This section describes a search among 8 crystals of space group P4/mmm for a formation energy of −1.5488 eV/atom, with a tolerance of 0.1000 eV/atom. Calculations are performed with r2SCAN in VASP, one candidate at a time.

The following table gives the known mean atomic mass of every candidate.

```
candidate   mean atomic mass (u)
NaLaSn2O6                   49.5
CsRbPb2Br6                 111.2
Nb4WMo5                    103.5
Sc2TiAlO6                   26.1
KScNb2O6                    36.6
InTl2Bi3                   191.8
CaSc2HfO6                   40.4
BaTaPO2                     76.3
```

The choice of candidates is guided by earlier results for crystals of space group P4/mmm, in which a higher mean atomic mass mostly goes with a higher formation energy. For InTl2Bi3, the first candidate, the calculated formation energy is 0.0702 eV/atom. The last result exceeds the target. A candidate with a lower mean atomic mass is therefore calculated: CsRbPb2Br6 (111.2 u), which yields −1.5612 eV/atom. With this result inside the tolerance, the crystal is identified as the one sought, after two runs.